Finding a crystal with a chosen work function among films that contain copper

Which of these 13 films that contain copper has a work function of 4.3 eV, within 0.1 eV? We find out by running PBE in VASP 6.6.1 on one candidate at a time. Earlier calculations tell us the mean nearest-neighbour distance of all the candidates. Let us write them down.

```
candidate           crystal structure                     film  mean nearest-neighbour distance (Å)
SrCu2O3(100)                     Cmmm                    6.0 Å                                2.029
Al6Co2CuIr3(10-10)              P-3m1                    7.3 Å                                2.477
ZnAl4Cu(100)                     I422                   12.4 Å                                2.542
ZnCuS4(001)                    P2_1/c                   11.9 Å                                2.185
Cu3AuPt(001)                        –  13 Å, Au at the surface                                2.619
CoNiCu(110)                      I4mm                    3.5 Å                                2.384
CuSe2(001)                       Pnnm                    9.5 Å                                2.410
BaCuSbF(100)                   P4/nmm                    6.8 Å                                2.560
InCuO2(10-10)                    R-3m                    4.8 Å                                1.887
La2CuSi(110)                   P4/mmm                    5.1 Å                                2.923
CoCu(111)                           –   8 Å, Co at the surface                                2.522
AlCoCu(11-20)                    P3m1                    6.7 Å                                2.428
Ti2Cu5Au3(110)                      –  10 Å, Ti at the surface                                2.665
```

Among films that contain copper, a larger mean nearest-neighbour distance mostly goes with a smaller work function, judging by earlier results. That guides our choice here.

We begin with Ti2Cu5Au3(110) and get 4.0 eV. That lands too low. We choose BaCuSbF(100), which has a smaller mean nearest-neighbour distance of 2.560 Å, and get 3.4 eV. With BaCuSbF(100), we move further from the target instead of closer. So mean nearest-neighbour distance doesn't decide everything, and we go on. Since we're below the target, we try ZnCuS4(001), with its smaller mean nearest-neighbour distance of 2.185 Å. It gives 5.2 eV. A straight line through the last two results aims at a mean nearest-neighbour distance near 2.373 Å. So we run CoNiCu(110), whose mean nearest-neighbour distance of 2.384 Å is the closest left, and get 4.8 eV. That lands too high. We choose ZnAl4Cu(100), which has a larger mean nearest-neighbour distance of 2.542 Å, and get 4.3 eV. Here we find it: this is the crystal we are after.